For BP (zinc blende), the pressure is varied until the minimum direct gap is within 0.01 eV of 3.60 eV. All runs use LDA in the unnamed code. The permitted settings are -2, -1, 0, 0.9, 2.1, 4.5, 9, 15, 22.5 and 30 GPa. No other values can be requested.

A first calculation at 0 GPa gives 3.43 eV. The result is too low. A second point at 15 GPa is needed to establish the direction. It gives 3.56 eV.

Fitting a straight line to the last two results puts the target near 19.62 GPa. The run at 22.5 GPa, the closest available setting, gives 3.63 eV. No setting reaches the target. 15 GPa and 22.5 GPa are neighbouring settings whose results bracket 3.60 eV, but neither lies within the tolerance. The closest is 22.5 GPa, with 3.63 eV. Linear interpolation between the two results reaches 3.60 eV at about 19.29 GPa.